### Effect of biaxial strain in the (110) plane on the volume per atom of BPO4 (I-4)

Target: a volume per atom of 10.59 Å³ for BPO4 (I-4), within 0.01 Å³. Setting varied: biaxial strain in the (110) plane. Method: r2SCAN in GPAW 26.7.0. Only the settings 0, +0.5, +1 and +1.5 % can be used here, so any value in between has to be judged from these runs.

At 0 %, the result is 10.51 Å³. The current value is too low, and stretching a crystal usually gives it more volume. This points to +1 % as the next setting. The run gives 10.68 Å³.

Drawing a straight line through the last two results, the target falls at about +0.47 %. The nearest setting we can use is +0.5 %. It gives 10.59 Å³. That meets the target within the tolerance, which ends the search after three runs.